The question is at which strain along [010] under uniaxial stress the transverse strain of KNaTiO3 (C2/c) reaches −0.6 %, within 0.1 %. We answer it with PBEsol calculations in VASP 6.6.1. The settings we can actually compute are -3, -1.5, +1.5 and +3 %, and no others.

Starting from −1.5 %, we obtain 0.4 %. We are too high at the moment. We know that a crystal that is stretched in one direction usually shrinks across it. That points to +3 %, which gives −0.7 %. This is close enough to −0.6 %, within the tolerance. The search ends after two runs.